Which of 9 films that contain arsenic has an electron affinity of 5.054 eV, within a tolerance of 0.030 eV? To answer this, the electron affinity is computed for each candidate in turn with PBEsol in VASP. For each candidate the band gap is known from prior calculations, as set out below.

| candidate | crystal structure | film | band gap (eV) |
|---|---|---|---|
| MgSiAs2(110) | I-42d | 6.3 Å | 0.4 |
| AlBAsN(010) | Cm | 5.3 Å | 1.3 |
| Al3In2As5(100) | I-4m2 | 8.3 Å | 1.0 |
| InBAsP(100) | Pmn2_1 | 3.7 Å | 1.3 |
| SrZnAsF(100) | – | 8 Å, As at the surface | 1.1 |
| Ga2In3SbAs4(100) | Imm2 | 8.5 Å | 0.7 |
| In3As2N(100) | Imm2 | 6.0 Å | 0.6 |
| Cd2AsCl(11-20) | P3m1 | 8.8 Å | 0.7 |
| Al2GaAs3(100) | Imm2 | 6.0 Å | 0.2 |

In films that contain arsenic, a larger band gap has usually been associated with a smaller electron affinity. This observation, limited to films that contain arsenic, guides the order in which candidates are examined.

1. Starting with Ga2In3SbAs4(100), the calculated electron affinity amounts to 4.015 eV.
2. Because this value is below the target, the next calculation concerns Al2GaAs3(100), whose band gap is smaller, at 0.2 eV. It returns 5.051 eV.

The value lies within the tolerance of the target, and the crystal sought has been identified after two runs.